To find a crystal among 9 films with (001) faces with an ionisation energy of 6.570 eV to within 0.100 eV, sequential PBEsol calculations were carried out in VASP.

Earlier calculations had provided the band gap for every candidate, as summarised in the following table.

```
candidate	crystal structure	film	band gap (eV)
SiGe2Cl(001)	–	10 Å, H-capped, Cl at the surface	0.66
Y2O3(001)	P-42_1c	11.7 Å	2.42
Bi2O3(001)	P-42_1c	8.3 Å	1.77
BaI2(001)	Pnma	10.6 Å	3.92
YN(001)	rock salt	4.9 Å	0.52
ZnSnO3(001)	C2/m	5.9 Å	1.95
MgSiO3(001)	C2/m	16.5 Å	2.77
AgBr(001)	rock salt	14.2 Å	0.63
Ba2PbO4(001)	I4/mmm	6.6 Å	1.59
```

The selection relied on a trend observed earlier for films with (001) faces: where the band gap was larger, the ionisation energy was mostly higher as well.

The calculation for YN(001), the first candidate, yielded 2.953 eV. The value lay below the target, and the search moved to a larger band gap. The candidate MgSiO3(001), with a band gap of 2.77 eV, gave 6.083 eV. The result fell short of the target, so a candidate with a larger band gap was calculated next. For BaI2(001), with 3.92 eV, the result was 6.624 eV. This value fell within the tolerance, so the crystal was accepted and the search was concluded.